This protocol describes a search through 8 crystals of space group C2/m that contain nickel for a mean nearest-neighbour distance of 2.4587 Å, within 0.0100 Å. The candidates are calculated one by one with VASP at the PBE level.

The table below lists the mean atomic mass of each candidate, which is already known.

| candidate | mean atomic mass (u) |
|---|---|
| ZnNi3Pt2 | 105.27 |
| Ni5S8 | 42.30 |
| CoNi2Pd | 70.68 |
| Ni5Se8 | 71.17 |
| MnNiPd2O4 | 48.81 |
| Ni5Te8 | 101.10 |
| Ni3Cu2Sn2 | 77.23 |
| Co2NiSn2S2 | 68.30 |

Earlier results for crystals of space group C2/m that contain nickel show that those with a higher mean atomic mass mostly have a larger mean nearest-neighbour distance. This guides the choice of the next candidate.

The first calculation, for Ni5S8, gives 2.2657 Å. The result is below the target. We therefore choose a candidate with a higher mean atomic mass, namely Co2NiSn2S2 (68.30 u), and obtain 2.3273 Å. The value falls short of the target. A candidate with a higher mean atomic mass is Ni3Cu2Sn2 (77.23 u), and its result is 2.4751 Å. Linear estimate from the last two points: a mean atomic mass of about 76.24 u. The closest remaining candidate is Ni5Se8, at 71.17 u, and it yields 2.4075 Å. The search ends here without a match. The results so far and the rule that guided the search indicate that the wanted crystal should have a mean atomic mass between 71.17 u and 77.23 u, but none of the untried candidates falls in that range. The closest result came from Ni3Cu2Sn2, with 2.4751 Å. In all, four runs were made.